Candidates from a set of 9 crystals that contain zirconium are calculated one at a time with PBE in VASP 6.6.1, until one shows a mean nearest-neighbour distance of 2.2541 Å within 0.0200 Å. The table collects the mean atomic mass of the candidates, which we know before starting.

| candidate | mean atomic mass (u) |
|---|---|
| NaLaZrTiO6 (P2/m) | 39.70 |
| Zr2V3C2N3 (I4mm) | 40.13 |
| ZrHfTi2Ge4 (Pmm2) | 82.00 |
| Zr3TaN4 (R-3m) | 63.83 |
| ZrTi3Si3Ge (Pm) | 48.96 |
| BaSc2ZrS4 (C2/m) | 55.84 |
| Zr2SnC (P6_3/mmc) | 78.29 |
| ZrNb5N6 (C2/m) | 53.32 |
| ZrTa4C5 (Immm) | 87.51 |

Among crystals that contain zirconium, a higher mean atomic mass mostly goes with a larger mean nearest-neighbour distance in earlier results. We use this trend to choose the next candidate.

The first candidate, NaLaZrTiO6, gives 2.1081 Å.

This is too low, so we turn to a crystal with a higher mean atomic mass: ZrNb5N6, with 53.32 u, gives 2.1848 Å.

A linear estimate from the last two points suggests a mean atomic mass near 65.63 u. The closest remaining candidate is Zr3TaN4, at 63.83 u, giving 2.2595 Å.

With this result, the search finds the crystal that matches the target of 2.2541 Å.